**Looking for the right density of states near the Fermi level among crystals of space group P4/mmm that contain nitrogen**

In this exercise, we search 12 crystals of space group P4/mmm that contain nitrogen for one with a density of states near the Fermi level of 0.76 states/eV per atom, to within 0.02 states/eV per atom. Each candidate is calculated separately with PBE in SIESTA 5.4.2.

The following table shows the volume per atom for all candidates, known from earlier calculations.

| candidate | volume per atom (Å³) |
|---|---|
| HfNbN2 | 11.3 |
| ZrHfN2 | 12.0 |
| TaVN2 | 10.0 |
| HfTiCN | 11.3 |
| ZrGeN2 | 12.4 |
| NbMoCN | 10.7 |
| NbCrN2 | 10.1 |
| HfNbCN | 11.7 |
| TaNbCN | 11.0 |
| Sc2CN | 12.2 |
| FeNiN | 9.8 |
| ZrTaCN | 11.8 |

For crystals of space group P4/mmm that contain nitrogen, a larger volume per atom mostly goes with a lower density of states near the Fermi level, according to earlier results. This helps us decide which candidate to try.

We start with HfNbCN. Its density of states near the Fermi level is 0.36 states/eV per atom. The value is too low, so we choose FeNiN, which has a smaller volume per atom of 9.8 Å³. The calculation gives 0.75 states/eV per atom. That is close enough to the target of 0.76 states/eV per atom, so the search ends with this crystal after two runs.